# Mean nearest-neighbour distance of ZnCdTe2 (R3m) as a function of biaxial strain in the (0001) plane

The question is which biaxial strain in the (0001) plane brings the mean nearest-neighbour distance of ZnCdTe2 (R3m) to 2.6994 Å, within 0.0010 Å. It is answered with PBE in GPAW 26.7.0. Values are available at -3.6, -2.4, -1.2 and 0 %. Other settings have no entries.

The first run, at 0 %, gives 2.7192 Å.

Because stretching a crystal usually moves its atoms apart, a value that is too high calls for a move to -1.2 %. The run with -1.2 % gives 2.7091 Å.

A straight line through the last two runs reaches the target at about -2.4 %. The nearest available setting is -2.4 %. It gives 2.6991 Å.

This is close enough to 2.6994 Å. The search is complete.